Goal: find the biaxial strain in the (11-20) plane that brings the volume per atom of LiNbO3 (R3c) to 10.55 Å³ within 0.04 Å³, using PBE calculations in VASP. Only the following settings can be run: -2.4, -1.2, 0, +1.2 and +2.4 %.

At -1.2 % the result is 10.70 Å³. The value so far is too high. Since stretching a crystal usually gives it more volume, I moved to -2.4 %, which gave 10.52 Å³. The result is within tolerance of the target, so no further runs are needed. Total: two runs. By interpolation, the setting for exactly 10.55 Å³ is close to -2.20 %.